## Matching a target density among crystals that contain lutetium

Which of 10 crystals that contain lutetium had a density of 5.9 g/cm³, to within 0.2 g/cm³, was determined by calculating one candidate at a time with PBEsol in CP2K 2026.2. The candidates and their known values of mean atomic mass were as follows.

```
candidate          mean atomic mass (u)
CsLuS2 (P6_3/mmc)                 93.00
LuV2BiO8 (I-4)                    51.15
La2LuY3O9 (P3m1)                  57.57
LuIr (CsCl type)                 183.59
LaLu3Y2O9 (Cm)                    65.71
Lu2BiAs (P4/nmm)                 158.46
LuYScAlO6 (R3)                    43.18
LuYCl2F4 (I4/mmm)                 51.35
LuInPd2 (Heusler)                125.66
LuScO3 (R-3c)                     53.58
```

Among crystals that contain lutetium, a higher mean atomic mass had mostly gone with a higher density in earlier results, and the candidates were chosen accordingly.

La2LuY3O9 was calculated first and gave 6.7 g/cm³. A result that high called for a lower mean atomic mass. The next candidate, LuYScAlO6, with a mean atomic mass of 43.18 u, gave 6.1 g/cm³. With this result, the crystal that had been sought was found after two runs.